The question here is which of 12 crystals of space group C222 has a formation energy of −3.08 eV/atom, within 0.10 eV/atom. The formation energy is calculated one candidate at a time with r2SCAN in VASP 6.6.1.

The table below gives the mean nearest-neighbour distance of the candidates, as obtained in earlier calculations.

| candidate | mean nearest-neighbour distance (Å) |
|---|---|
| In6SbAsP4 | 2.5969 |
| ZrTi2TaSi4Ge4 | 2.5953 |
| TiGe2O6 | 1.7566 |
| ZrTaNb2Si8 | 2.5688 |
| ZrHfGe2Se8 | 2.5529 |
| Zr2TiSnO8 | 2.0093 |
| Sr2Au3PdGe4 | 2.7401 |
| Zr2GeO6 | 1.8441 |
| ScNb2VO8 | 1.9886 |
| HfSi2O6 | 1.6495 |
| Zr3HfSe8 | 2.6532 |
| Ga4B2SbAsP4 | 2.2509 |

The choice of candidates is guided by earlier results for crystals of space group C222, in which a larger mean nearest-neighbour distance mostly came with a higher formation energy.

1. We start with Sr2Au3PdGe4, which gives −0.58 eV/atom.
2. The result lies above the target. We therefore move to a smaller mean nearest-neighbour distance and calculate ScNb2VO8 (1.9886 Å), which yields −3.07 eV/atom.

The search is complete after two runs, with this crystal as the result.